We searched for the pressure that brought the mean nearest-neighbour distance of Mg2SiO4 (I4/mmm) to 1.7944 Å, to within 0.0010 Å, using PBE+D3(BJ) calculations in VASP 6.6.1. Only a fixed set of settings was available for the simulations: 0, 2.5, 5 and 10 GPa.

The initial run was made at 0 GPa and gave 1.8078 Å. The value so far was too high. Since pressure usually brings the atoms closer together, the next run used 2.5 GPa, which gave 1.8013 Å. A straight line through the last two runs reached the target at about 5.2 GPa. The nearest available setting was 5 GPa, which gave 1.7950 Å. The value was within the tolerance of the target, which ended the search after three runs.